Target: a shear modulus of 91 GPa, within 3 GPa. The candidates are 13 crystals of three elements. Their shear modulus is calculated one by one with MACE-MPA-0 in MACE 0.3.16. Earlier calculations supply the volume per atom. The table gives it for every candidate.

| candidate | structure | volume per atom (Å³) |
|---|---|---|
| NiCu3Ru | I4mm | 12.181 |
| Cr3AlN | Pm-3m | 11.277 |
| TiMoN | Imma | 12.158 |
| Cr3Fe3Sn2 | P-6m2 | 14.107 |
| In5P3N2 | R3m | 21.931 |
| Al8P7N | R3m | 19.433 |
| CaScSi | P4/nmm | 24.234 |
| Mg2CdAu | Heusler | 19.210 |
| Mg3CdO4 | P-43m | 13.299 |
| ScAlO3 | R3 | 10.262 |
| NiReBi | half-Heusler | 18.360 |
| Mn3FeTe4 | C2/m | 22.467 |
| GaInAs2 | Cm | 26.823 |

The candidates are crystals of three elements. For such crystals of three elements, earlier results link a larger volume per atom with a lower shear modulus in most cases. The choice relies on this link. The search starts with CaScSi. The result is 29 GPa. That is too low. The next candidate has a smaller volume per atom. It is TiMoN, with a volume per atom of 12.158 Å³. It gives 91 GPa. This is the crystal sought. The search is complete.